We want to find, among 10 crystals of space group R3m, a crystal whose Young's modulus is 38.3 GPa, allowing 5.0 GPa. The Young's modulus is calculated for one candidate after another with SevenNet-l3i5 in SevenNet.

From earlier calculations we already know the volume per atom of every candidate. They are collected here.

| candidate | volume per atom (Å³) |
|---|---|
| ZnAl2Ga2Pt | 18.091 |
| AlBP2 | 15.553 |
| NbCu3SeS3 | 21.679 |
| Zn2In2CdO6 | 14.031 |
| Mg3AlInO6 | 11.820 |
| CoCu2Pt | 12.729 |
| AlBN2 | 8.382 |
| Sn4TeS7 | 25.741 |
| AlBAs2 | 18.903 |
| Mg2Zn5SeS6 | 21.499 |

In earlier results for crystals of space group R3m, the volume per atom and the Young's modulus mostly move in opposite directions: a larger volume per atom tends to come with a lower Young's modulus. This informs which candidate we take.

The search begins with Zn2In2CdO6, whose Young's modulus turns out to be 99.5 GPa.

The result exceeds the target. Next comes AlBAs2, with a larger volume per atom of 18.903 Å³, and it gives 86.3 GPa.

We are above the target, so we move to a larger volume per atom and take Mg2Zn5SeS6 (21.499 Å³). The result is 64.7 GPa.

If we draw a straight line through the last two results, the target falls at a volume per atom of roughly 24.672 Å³. The closest candidate left is Sn4TeS7, at 25.741 Å³, which yields 41.1 GPa.

This crystal satisfies the requirement, and we can stop after four runs.